Among 10 crystals that contain silicon, we look for one with a Debye temperature of 225.75 K, within 20.00 K. The Debye temperature is calculated with GFN1-xTB using tblite, for one candidate after another. For each candidate, the volume per atom is known from earlier calculations:

\begin{tabular}{lrr}
\hline
candidate & structure & volume per atom (Å³) \\
\hline
Si5Ge3Sn2 & Cm & 24.2 \\
HfSi4GeN8 & P1 & 11.3 \\
Si7Sn3 & R3m & 25.0 \\
SiGe7 & P-43m & 24.0 \\
Si6GeSn5 & Cm & 26.3 \\
HfSi5N8 & R-3m & 9.4 \\
SiGe7 & P3m1 & 24.0 \\
Si3Ge5Sn2 & I-4m2 & 24.8 \\
GeSiC2 & P3m1 & 11.8 \\
SiGeSn2 & P3m1 & 27.6 \\
\hline
\end{tabular}

Among crystals that contain silicon, earlier results show a general pattern: where the volume per atom is larger, the Debye temperature is mostly lower. This helps guide the search. We begin with SiGe7 (P3m1). Its Debye temperature comes out as 312.25 K. This is too high, so a crystal with a larger volume per atom comes next: Si6GeSn5, with 26.3 Å³. It gives 270.72 K. This is above the target. A larger volume per atom should help. SiGeSn2 has a volume per atom of 27.6 Å³, and its result is 227.26 K. With 227.26 K, SiGeSn2 reaches the target of 225.75 K, after three runs in all.